### Search over share of As replaced by P for a chosen mean nearest-neighbour distance of AlAs (zinc blende)

I want to know at which share of As replaced by P the mean nearest-neighbour distance of AlAs (zinc blende) reaches 2.384 Å, within 0.005 Å. I answer this with rev-vdW-DF2 calculations in CP2K 2026.2. The available runs cover 0, 25, 50, 75 and 100 % and nothing in between.

The run at 0 % comes out at 2.480 Å. My first run used a setting at one end of the available range, and the value came out too high. That left only the settings on one side. I ran 25 % next, and it gave 2.432 Å.

A straight line through the last two runs reaches the target at about 50 %. The nearest setting available is 50 %, which gives 2.416 Å. From a straight line through the last two runs I expect the target near 100 %, so I go to 100 %, the closest available. The result is 2.381 Å. This result meets the target within the tolerance, and four runs were enough.